### Screening crystals that contain niobium for a target Debye temperature

This search looks for a Debye temperature of 267.39 K, within 20.00 K, among 11 crystals that contain niobium. Each candidate is calculated in turn, using LDA in SIESTA. The table lists the mean nearest-neighbour distance of each candidate from earlier calculations.

| candidate | structure | mean nearest-neighbour distance (Å) |
|---|---|---|
| TaNbTe8 | P422 | 2.8631 |
| ScNbSiGeO8 | I-4m2 | 1.7457 |
| NbN | WC type | 2.2086 |
| Nb3W | P2/m | 2.7589 |
| Li2TaNbO6 | R3 | 1.9211 |
| SrNbO3 | cubic perovskite | 2.1618 |
| Nb3Ag | Fm-3m | 2.8104 |
| TaNbSi2 | P4/mmm | 2.5333 |
| NbNiPt | Imm2 | 2.6524 |
| NbNiSi | half-Heusler | 2.4173 |
| NbAs | I4_1md | 2.5999 |

The choice follows a trend seen in earlier results for crystals that contain niobium. When the mean nearest-neighbour distance is larger, the Debye temperature is mostly lower. First we calculate NbN. The Debye temperature is 795.01 K. This is too high. So a crystal with a larger mean nearest-neighbour distance is next: TaNbTe8, with 2.8631 Å. It gives 177.68 K. A linear estimate from the last two results gives a mean nearest-neighbour distance of about 2.7680 Å. The closest remaining candidate is Nb3W, at 2.7589 Å. The result is 263.03 K. This is the one that was looked for. The search stops after three runs.